Which of 12 films with (10-10) faces that contain tellurium has a density of states near the Fermi level of 0.49 states/eV per atom, within 0.02 states/eV per atom? We calculate the density of states near the Fermi level one candidate at a time with PBEsol in GPAW 26.7.0. The candidates and their mean nearest-neighbour distance, as found in earlier calculations, are these:

```
candidate,crystal structure,film,mean nearest-neighbour distance (Å)
Ni3Te4Cl2(10-10),–,"10 Å, Cl at the surface",2.4522
PdTe(10-10),NiAs type,14.4 Å,2.7364
Ni3Te2Se(10-10),–,"10 Å, Se at the surface",2.5341
NiTe2(10-10),–,"10 Å, Te at the surface",2.5012
Fe3TeSe2(10-10),–,"10 Å, Te at the surface",2.4733
PtTe2(10-10),CdI2 type,7.0 Å,2.6313
Pt2Te3Se(10-10),–,"14 Å, Se at the surface",2.6145
CrFeTe2(10-10),P-3m1,6.9 Å,2.5777
CoTe(10-10),NiAs type,10.0 Å,2.5113
CsTaTe3(10-10),P6_3/mmc,6.9 Å,2.9786
Ni3Te2S(10-10),–,"10 Å, S at the surface",2.5078
MnNiTe2(10-10),P-3m1,10.4 Å,2.6012
```

Earlier results for films with (10-10) faces that contain tellurium show that those with a larger mean nearest-neighbour distance mostly have a lower density of states near the Fermi level. We use this to guide the choice.

We start with NiTe2(10-10). Its density of states near the Fermi level comes out as 0.55 states/eV per atom. The value is above the target. A larger mean nearest-neighbour distance is therefore sought, and Ni3Te2Se(10-10) (2.5341 Å) is calculated next, giving 0.62 states/eV per atom. The result for Ni3Te2Se(10-10) moved away from the target, against the rule of thumb, so the mean nearest-neighbour distance is not all that counts. The search goes on. To bring the result down, I went to MnNiTe2(10-10), which has a larger mean nearest-neighbour distance (2.6012 Å). Its result was 0.57 states/eV per atom. From the last two results, a linear estimate places the target at a mean nearest-neighbour distance of about 2.7086 Å. Among the candidates left, PdTe(10-10) with 2.7364 Å is nearest. It gives 0.48 states/eV per atom. That matches the target within the tolerance. This crystal is the one we were looking for.